Which of 11 films with (11-20) faces has an ionisation energy of 4.0 eV, within 0.1 eV? To find out, we calculate the ionisation energy with PBE in GPAW, one candidate at a time. The structures themselves were not relaxed in these calculations. That step had been done earlier with PBEsol. The band gap of every candidate is known from previous calculations. Here they are:

| candidate | crystal structure | film | band gap (eV) |
|---|---|---|---|
| ScAlO3(11-20) | R3c | 5.1 Å | 3.626 |
| BaAg2S2(11-20) | P-3m1 | 8.6 Å | 1.154 |
| In3SbAs2(11-20) | P3m1 | 4.4 Å | 1.436 |
| Al3In2B5N10(11-20) | – | 7 Å, In at the surface | 0.689 |
| SrZn2SbAs(11-20) | P3m1 | 4.3 Å | 1.471 |
| ZnS(11-20) | wurtzite | 5.7 Å | 2.891 |
| GaInSb2(11-20) | – | 9 Å, Sb at the surface | 0.954 |
| RbKCl2(11-20) | R-3m | 11.3 Å | 4.113 |
| B2PN(11-20) | P3m1 | 5.8 Å | 0.866 |
| ZnCdTeSe(11-20) | P3m1 | 8.6 Å | 1.798 |
| ZnHgS2(11-20) | P3m1 | 7.9 Å | 1.607 |

Among films with (11-20) faces, a larger band gap has mostly gone together with a higher ionisation energy in earlier results. That helps decide which candidate to try.

We start with B2PN(11-20), which comes out at 5.3 eV. The result is above the target, so we turn to a crystal with a smaller band gap, namely Al3In2B5N10(11-20) (0.689 eV), which gives 4.1 eV. This is the crystal we were looking for.